Calculations with PBE in GPAW are used, one candidate at a time, to find which of 12 crystals of space group Imm2 reaches a minimum direct gap of 1.6 eV, allowing 0.1 eV.

Earlier calculations have already provided the formation energy of every candidate, summarised in the table that follows.

| candidate | formation energy (eV/atom) |
|---|---|
| Zn3CdHgSe5 | -0.59 |
| Sn5Se2S3 | -0.41 |
| ScInTeS2 | -0.94 |
| HfTi2SnO8 | -2.74 |
| ScPb2SbO6 | -1.84 |
| Al5P4N | -0.65 |
| MgHfAl2O6 | -2.93 |
| Si2Ge3Sn | 0.05 |
| Si7Ge3 | 0.02 |
| Zn2CdSe3 | -0.68 |
| Al2BAsP2 | -0.36 |
| Si2PbC3 | 0.38 |

For crystals of space group Imm2, earlier calculations indicate that where the formation energy is higher, the minimum direct gap is mostly smaller. This trend steers the search.

The calculation for Si2Ge3Sn, the first candidate, yields a minimum direct gap of 0.3 eV.

As the result is too low, the search moves to a lower formation energy and takes ScInTeS2 (-0.94 eV/atom), which comes out at 1.7 eV.

With this the result falls inside the tolerance, which identifies the crystal that was looked for.